My aim was to find the pressure for which the density of InP (zinc blende) comes to 5.07 g/cm³ with an accuracy of 0.02 g/cm³. I did this with r2SCAN in GPAW. Runs were possible only at 0, 2, 4 and 6 GPa, so I had to choose from these values.

The first calculation was at 0 GPa, and the result was 4.71 g/cm³.

The value so far was too low. Since pressure raises the density, I moved to 4 GPa, which gave 4.96 g/cm³.

The straight line through the two most recent points meets the target at about 5.8 GPa, so I chose 6 GPa as the nearest possible setting. This gave 5.07 g/cm³.

Because this result is within the tolerance of the target, I did not need any further runs.

For reference, the table gives each of these runs in the sequence I ran them.

\begin{tabular}{lr}
\hline
pressure (GPa) & density (g/cm³) \\
\hline
0 & 4.71 \\
4 & 4.96 \\
6 & 5.07 \\
\hline
\end{tabular}